Using PBE in VASP, we go through 14 crystals of space group Amm2 one by one, looking for a volume per atom of 11.917 Å³ within 0.400 Å³. For every candidate, the mean atomic mass is known in advance. Here they are:

```
candidate    mean atomic mass (u)
CoNi3Pd2                       75
AlNi                           43
GePb4C3                       117
Na6SbPTe8                      82
Ni3Cu3Sn2                      76
MgZnGe4O10                     34
Pt3Si3BC                       87
CaTiO3                         27
Pr2Fe2Pt6P                    145
TiFeBi2O6                      62
TaMoSi2Ge2                     80
Li4Ru3MoP4                     46
ZrNbAu2                       145
Sc3Hf3FeTe2                   109
```

Among crystals of space group Amm2, a higher mean atomic mass has mostly gone with a larger volume per atom in earlier results. We use that to guide the choice.

To start, we calculate ZrNbAu2 and get 18.787 Å³. The value lies above the target, and Sc3Hf3FeTe2, whose mean atomic mass of 109 u is lower, is tried next. The result is 21.291 Å³. The step to Sc3Hf3FeTe2 went against expectations and away from the target. The mean atomic mass alone does not decide the outcome, and we continue from here. Being too high, this points towards a lower mean atomic mass. The candidate Li4Ru3MoP4, with a mean atomic mass of 46 u, gives 15.598 Å³. The result is too high, so the next mean atomic mass should be lower. CaTiO3 has 27 u. It gives 11.984 Å³. This is the crystal we were looking for, so the search stops here.